The question is at which biaxial strain in the (100) plane the band gap of YScInN3 (I4mm) comes to 0.475 eV, within 0.010 eV. It is settled by PBEsol calculations run in SIESTA. We can run at -3, -2, -1 and 0 %, nothing in between.

First run at 0 % gives 0.534 eV. The first run used an extreme setting and gave a value that is too high, so only settings on one side remain. Next is -1 %, which gives 0.472 eV. The search ends with this run, as the result lies within the tolerance. Exactly 0.475 eV would need about -0.95 %, interpolated between the runs.